# A search over biaxial strain in the (001) plane for a target strain normal to the plane in Ba2LaTaO6 (C2/m)

At which biaxial strain in the (001) plane does Ba2LaTaO6 (C2/m) reach a strain normal to the plane of -2.064 %, within 0.200 %? We determine this by PBEsol calculations with GPAW 26.7.0. For this question, only the settings -2, -1, +1 and +2 % are open to us in the runs.

The first run, at -1 %, gives 1.029 %. Known from physics: a crystal that is stretched in a plane usually gets thinner across it. With the current value too high, the search moves to +1 % and obtains -1.028 %. Drawing a straight line through the last two results, we expect the target near +2.0 %. The closest setting we can use is +2 %. It gives -2.006 %. That is close enough to the target, and no further run is needed.